### The minimum direct gap of crystals of two elements and the search for a prescribed value

A minimum direct gap of 3.6 eV, within 0.2 eV, is to be found among 14 crystals of two elements. Calculations with HSE06@PBE in GPAW 26.7.0 are carried out for one candidate at a time. The geometries had been obtained in advance by relaxation with PBEsol.

The following table gives the mean atomic mass of the candidates, which is available before any calculation is made.

```
candidate         mean atomic mass (u)
Te4Se5 (P1)                      100.6
Si3Ge5 (Cm)                       55.9
Si2Sn (P3m1)                      58.3
BeF2 (fluorite)                   15.7
InP (wurtzite)                    72.9
ZrSe2 (P4_2/nmc)                  83.1
ZnO (P4_2/mnm)                    40.7
MoN2 (P6_3/mmc)                   41.3
In2O3 (R-3)                       55.5
B6As (R-3m)                       20.0
ZrO2 (P4_2/nmc)                   41.1
BeTe (wurtzite)                   68.3
LaCl3 (P6_3/m)                    61.3
TeO3 (R-3c)                       43.9
```

For crystals of two elements, a higher mean atomic mass has mostly been found to go with a smaller minimum direct gap in earlier results, and the choice of the next candidate is guided accordingly. The search begins with BeF2, and its minimum direct gap is found to be 9.8 eV. To lower the result, a crystal with a higher mean atomic mass is required, and BeTe, with 68.3 u, is selected. It gives 3.6 eV. With this, the crystal that was sought has been found.